Which of the crystals of three elements has the wanted transverse speed of sound

Which of 10 crystals of three elements has a transverse speed of sound of 2.432 km/s, within 0.060 km/s? The transverse speed of sound is calculated for one candidate at a time with PBEsol in SIESTA. The following table gives the volume per atom of the candidates, taken from earlier calculations.

| candidate | structure | volume per atom (Å³) |
|---|---|---|
| LiCuPt | Imma | 14.65 |
| Si2GeO6 | C2 | 12.35 |
| MgCdO2 | P4/mmm | 11.65 |
| YTaO4 | Cmmm | 13.11 |
| Ca3GeN | Pm-3m | 21.61 |
| MgSnSe2 | P4/mmm | 24.20 |
| SrAg2S2 | P-3m1 | 21.57 |
| ScAgS2 | P3m1 | 20.06 |
| K2Na3Cl5 | I4/mmm | 25.87 |
| LiAlO2 | R-3m | 8.16 |

Among crystals of three elements, a larger volume per atom mostly goes with a lower transverse speed of sound, as earlier results show. We use this to choose among the candidates.

The first calculation is for Si2GeO6 and gives 3.015 km/s. This is too high, so the next candidate should have a larger volume per atom. We take YTaO4, whose volume per atom is 13.11 Å³. It gives 3.325 km/s. The result for YTaO4 moved away from the target, against the rule of thumb. So the volume per atom does not decide everything. The search continues. To lower the result, we choose a larger volume per atom. The candidate ScAgS2 (20.06 Å³) gives 1.795 km/s. This is too low, so the next candidate should have a smaller volume per atom. We take LiCuPt, whose volume per atom is 14.65 Å³. It gives 2.415 km/s. This result is within the tolerance, so this is the crystal being sought.